The pressure is varied until the band gap of Ba2Zr3PbO9 (P4/mmm) lies within 0.006 eV of 3.338 eV. The band gap is obtained with PBEsol in VASP. Only the settings 0, 2.5, 5, 7.5 and 10 GPa are available for calculation.

The first run, at 0 GPa, gives 3.246 eV.

A value that is too low at the end of the range leaves only one direction open. This was the case for the first run. The next run used 5 GPa. The calculation gave 3.308 eV.

A straight line through the last two runs reaches the target at about 7.4 GPa. The nearest available setting is 7.5 GPa, which gives 3.336 eV.

The deviation from 3.338 eV is within the tolerance. In total, the search took three runs.

The following table gives every run described above, in the order of execution.

| pressure (GPa) | band gap (eV) |
|---|---|
| 0 | 3.246 |
| 5 | 3.308 |
| 7.5 | 3.336 |